Minimum direct gap of NaLuC4 (Cm) as a function of strain along [100] under uniaxial stress

At which strain along [100] under uniaxial stress does the minimum direct gap of NaLuC4 (Cm) come to 2.781 eV, within 0.010 eV? Calculations with PBEsol in VASP give the answer. Calculations are available only at the following settings: -2, -1, 0, +1 and +2 %.

Starting at 0 %, we obtain 2.865 eV. The result is above the target. A single run does not tell us the direction, so a second one follows at -1 %, giving 2.809 eV. The value moved toward the target, though not far enough. A run further on, at -2 %, gives 2.752 eV. The search ends without a match. Between -2 % and -1 % the result crosses 2.781 eV, yet both miss the tolerance. -1 % comes closest, giving 2.809 eV. By linear interpolation, the target would be reached near -1.5 %.